Identification among crystals that contain gallium of a crystal with a given volume per atom

Which of 11 crystals that contain gallium has a volume per atom of 24.12 Å³, to within 0.80 Å³? Candidates are calculated one after another with PET-OMat-S+D3(BJ) in UPET 0.3.1.

The following table lists the candidates together with their mean atomic mass, which is already known.

```
candidate           mean atomic mass (u)
Ga2CdGeAs4 (I-42m)                    78
Ga3In2P5 (R3m)                        59
AlGaIn2Te2Se2 (Pm)                    92
Ga3AsN4 (P3m1)                        43
Ga5As2P3 (R3m)                        59
Ga3InSb4 (P-4m2)                     101
ScGa2InO6 (P3m1)                      40
Ga3AsP2 (Imm2)                        58
AlGaCu2O4 (P-3m1)                     36
Sc3Ga2N5 (R-3m)                       34
Sc3GaN4 (C2/m)                        33
```

For crystals that contain gallium, previous results show a tendency for the volume per atom to be larger where the mean atomic mass is higher. This is used to guide the search.

The search begins with ScGa2InO6, for which the calculated volume per atom is 11.78 Å³.

This lies below the target. With its higher mean atomic mass of 78 u, Ga2CdGeAs4 is calculated next and gives 24.12 Å³.

With this result inside the tolerance, the crystal sought has been found after two runs.